**Adjusting biaxial strain in the (001) plane to reach a target minimum direct gap in MgCu2SiS4 (I-42m)**

This search looks for the biaxial strain in the (001) plane that brings the minimum direct gap of MgCu2SiS4 (I-42m) to 1.643 eV within 0.005 eV. All runs use PBEsol in the unnamed plane-wave code. Runs are possible only at the following settings: 0, +0.75, +1.5 and +2.25 %.

The search begins at +0.75 %, which gives 1.613 eV. That is too low, and one run does not show which way to go, so a second run follows at +1.5 %. It gives 1.580 eV. From the last two runs, a straight line puts the target at about +0.07 %. Closest to that is 0 %, with a result of 1.643 eV. This lies within the tolerance, so the search ends here.